The share of O replaced by Se needed for a chosen volume per atom in Li2O (antifluorite)

For Li2O (antifluorite), which share of O replaced by Se brings the volume per atom to 10.95 Å³, within 0.50 Å³? We calculate it with PBE, using Quantum ESPRESSO. Any run has to use one of 0, 25, 75 and 100 %. Settings in between are not available.

The first calculation is at 100 %, and it gives 18.07 Å³. The first run used an end of the available range and gave a value above the target. Only settings on one side remain, so 75 % is run next. It gives 15.36 Å³. A linear estimate through the last two runs points to about 34 %. We run the nearest setting, 25 %, and obtain 10.61 Å³. That lands within the tolerance around the target 10.95 Å³, and we stop.